## Shear modulus across crystals that contain boron

There are 11 crystals that contain boron to choose from. We want one whose shear modulus is 106 GPa, to within 3 GPa. The shear modulus is calculated for each candidate in turn, with UPET 0.3.1 at the PET-OMAD-S level. We already have formation energies for all candidates from earlier calculations. They are listed below.

| candidate | formation energy (eV/atom) |
|---|---|
| In2B2Sb3P (P3m1) | 0.2755 |
| NbMoB4 (P6/mmm) | -0.5485 |
| LiCuB2C2 (Imm2) | -0.0799 |
| MgB2 (P6/mmm) | -0.1394 |
| Ga3InB2As6 (P3m1) | 0.0322 |
| AlGaInB5N8 (Pm) | -0.6268 |
| Ga5BP2N4 (P3m1) | -0.4058 |
| Al2BAsP2 (Imm2) | -0.3288 |
| InBSbP (R3m) | 0.1086 |
| AlB2SbAsP (Cm) | 0.0640 |
| GaBAs2 (R3m) | 0.0400 |

Among crystals that contain boron, a higher formation energy mostly goes with a lower shear modulus. This comes from earlier results. It helps us pick the next candidate.

For Al2BAsP2, the first candidate, we get 54 GPa.

This is too low. So we pick a crystal with a lower formation energy: AlGaInB5N8, at -0.6268 eV/atom. It gives 107 GPa.

This is the crystal the search was after. It took two runs to find it.